Picking a crystal by its Debye temperature from crystals of two elements

Here we have 9 crystals of two elements, and we look for one with a Debye temperature of 225.7 K, within 20.0 K. The Debye temperature is calculated for one candidate at a time with HSE06 in the unnamed code.

From earlier calculations we already know the mean nearest-neighbour distance of each candidate. Here they are:

```
candidate             mean nearest-neighbour distance (Å)
In2Rh (antifluorite)                               2.7359
Be2C (antifluorite)                                1.8646
InMo3 (P4/mmm)                                     2.7197
NbGe2 (P6_222)                                     2.6590
Pt4Mo (I4/m)                                       2.7300
FeSi2 (P4/mmm)                                     2.3340
PdGe (Pnma)                                        2.4962
PtSi2 (Pnnm)                                       2.3843
Lu2C (R-3m)                                        2.4206
```

For crystals of two elements, a larger mean nearest-neighbour distance mostly goes with a lower Debye temperature, as earlier results show. That helps us decide which candidate to try. Our first candidate, Be2C, gives 1721.5 K. The value is above the target. We move to a larger mean nearest-neighbour distance and pick Pt4Mo, with 2.7300 Å, which gives 331.6 K. Since the result is too high, the next candidate should have a larger mean nearest-neighbour distance. We take In2Rh (2.7359 Å) and get 232.0 K. This crystal meets the target of 225.7 K, so no more candidates need to be checked. In total the search took three runs.